I look for the biaxial strain in the (10-10) plane that gives BiFeO3 (R3c) a strain normal to the plane of 2.077 %, within 0.200 %. Method: PBEsol, run in the unnamed plane-wave code. The available settings are -2, -1, +1 and +2 %, and nothing in between.

I begin with -1 % and get 1.056 %.
The value so far is too low. Since a crystal that is stretched in a plane usually gets thinner across it, I moved to -2 %, which gave 2.171 %.
That is within the tolerance, so I stop here.
If interpolated between runs, 2.077 % falls at about -1.92 %.